Among 13 crystals with the rock-salt structure, the one with a Fermi velocity of 7.7 ×10⁵ m/s, within 0.4 ×10⁵ m/s, was sought by calculating one candidate after another with PBEsol+SOC in Elk 10.4.9. Each structure entered these calculations after a prior relaxation with r2SCAN.

The mean atomic mass, already known for each candidate, is listed in the following table.

\begin{tabular}{lr}
\hline
candidate & mean atomic mass (u) \\
\hline
ZrC & 51.62 \\
InC & 63.42 \\
FeS & 43.95 \\
GaBi & 139.35 \\
GaAs & 72.32 \\
TaC & 96.48 \\
InAs & 94.87 \\
FeO & 35.92 \\
TiC & 29.94 \\
GaP & 50.35 \\
FeSe & 67.41 \\
GaSb & 95.74 \\
InP & 72.90 \\
\hline
\end{tabular}

For crystals with the rock-salt structure, previous results indicate that the Fermi velocity is mostly higher when the mean atomic mass is higher, and the search made use of this.

The search begins with GaAs, which gives a Fermi velocity of 9.6 ×10⁵ m/s. The value is too high, which points to a crystal with a lower mean atomic mass, and ZrC, whose mean atomic mass is 51.62 u, yields 5.4 ×10⁵ m/s. A linear estimate based on the last two results suggests a mean atomic mass of about 62.96 u. The nearest remaining candidate is InC, at 63.42 u, with a result of 7.8 ×10⁵ m/s. This is the crystal the search was looking for, so no further candidates were examined.